Finding a target maximum zone-centre phonon frequency without LO shift among crystals that contain calcium

It is to be determined which of 16 crystals that contain calcium reaches a maximum zone-centre phonon frequency without LO shift of 291 cm⁻¹, with a tolerance of 20 cm⁻¹. The calculations are run one candidate at a time in the unnamed code, with r2SCAN. From earlier calculations, the following values of volume per atom are available for the candidates:

| candidate | structure | volume per atom (Å³) |
|---|---|---|
| CaCdGeP2 | P6_3mc | 23.3 |
| CaSn2PbO6 | P4/mmm | 13.2 |
| Sr2Ca2Sb2O | Imm2 | 28.4 |
| CaLiGa | P-6m2 | 23.3 |
| CaCuGeSe3 | P-6 | 23.5 |
| Ca2MgO3 | P-3m1 | 12.2 |
| CaLa2S4 | I-42d | 23.6 |
| Ca2ZnO3 | P-3m1 | 12.3 |
| Ca2ZnWO6 | I4/m | 11.7 |
| CaAlGe | P-6m2 | 22.8 |
| CaCo2O6 | P-31m | 11.2 |
| CaMg2ZnCd2O6 | Cm | 14.1 |
| CaClF | P6_3/mmc | 18.1 |
| CaHfN2 | I4_1/amd | 12.9 |
| Ca2MgS3 | Cc | 28.0 |
| Ca2VO4 | I4/mmm | 11.8 |

Earlier results for crystals that contain calcium show that those with a larger volume per atom mostly have a lower maximum zone-centre phonon frequency without LO shift. This was used to guide the choice of candidates.

A first calculation for Ca2VO4 yields 662 cm⁻¹.

Since the value is too high, a larger volume per atom is looked for. CaLa2S4 (23.6 Å³) is chosen and gives 291 cm⁻¹.

Since the result lies within the tolerance of the target, the search among the crystals is ended here, after two runs.